**Search among crystals of space group Pmm2 that contain vanadium for a crystal with a prescribed maximum atomic spin moment**

It was to be determined which of 10 crystals of space group Pmm2 that contain vanadium has a maximum atomic spin moment of 1.68 μB within 0.04 μB. Candidates were calculated one after the other using VASP 6.6.1 at the PBE level. The table below gives the mean nearest-neighbour distance of each candidate, as obtained in earlier calculations.

```
candidate  mean nearest-neighbour distance (Å)
Zr2HfVN4                                2.2104
TaVC2                                   2.1824
Zr2HfVO8                                2.0336
ZrVN2                                   2.1646
TaVCN                                   2.1576
YHf2V                                   3.0298
Ta3VSe10                                2.4609
HfV3O8                                  1.8688
VWO5                                    1.8296
ZrHf2VO8                                2.0292
```

In earlier results for crystals of space group Pmm2 that contain vanadium, candidates with a larger mean nearest-neighbour distance mostly showed a larger maximum atomic spin moment as well. The search is directed accordingly.

The calculations began with Zr2HfVO8, whose maximum atomic spin moment came out as 1.06 μB.

The value falls short of the target. Accordingly, Ta3VSe10, whose mean nearest-neighbour distance is larger at 2.4609 Å, was calculated next and yielded 1.32 μB.

A result below the target was obtained, so YHf2V was selected, having a larger mean nearest-neighbour distance of 3.0298 Å. The calculation gave 1.66 μB.

This crystal is therefore the one that was sought, and the search is ended.